This section determines the share of V replaced by Hf for which the lattice parameter a of VCo (CsCl type) is 2.86 Å within 0.01 Å. All runs use PBEsol in the unnamed plane-wave code. Runs are available at 0, 25, 50, 75 and 100 % and at no intermediate or further settings.

The first calculation is done at 75 % and gives 3.06 Å. Because the value is too high and one point does not give the direction, the next run is at 25 %. The result is 2.93 Å. The last step did not go far enough, although the direction was correct. The run at 0 % gives 2.86 Å. At 0 %, the result of 2.86 Å meets the target of 2.86 Å. In total three runs were needed.